Finding the biaxial strain in the (001) plane at which Ni2PdRuGe4 (Pm) reaches a chosen density

This part asks at which biaxial strain in the (001) plane the density of Ni2PdRuGe4 (Pm) comes to 8.78 g/cm³, with a tolerance of 0.01 g/cm³. To answer this, calculations were run with PET-OMat-S in UPET. Only a fixed set of settings is available for the runs, namely -2.25, -1.5, -0.75 and 0 %.

The search starts at 0 %, where the result is 8.61 g/cm³. The current result is too low. From physics it is known that stretching a crystal usually lowers its density. Following this, the next run used -1.5 % and gave 8.73 g/cm³.

Drawing a straight line through the last two results puts the target at about -2.12 %. The closest available setting is -2.25 %, and there the value is 8.78 g/cm³. The result is within the tolerance, so the search is complete after three runs.